Using PBEsol+U in SIESTA, I searched for the strain along [100] under uniaxial stress at which the band gap of MgVO2 (C2/m) equals 1.708 eV, within a tolerance of 0.010 eV. The calculations used crystal structures that had previously been relaxed with HSE06. The calculations can only be carried out at -1, 0, +1 and +2 %, so the answer is limited to these settings.

I began at 0 %, which gave 1.637 eV. The result is too low, but a single run cannot indicate the direction. A second run at +1 % gave 1.568 eV. A linear estimate based on the last two runs gives about −1.0 %, so I took the nearest available setting, −1 %. It gave 1.707 eV. With this result the target is met within the tolerance, after three runs.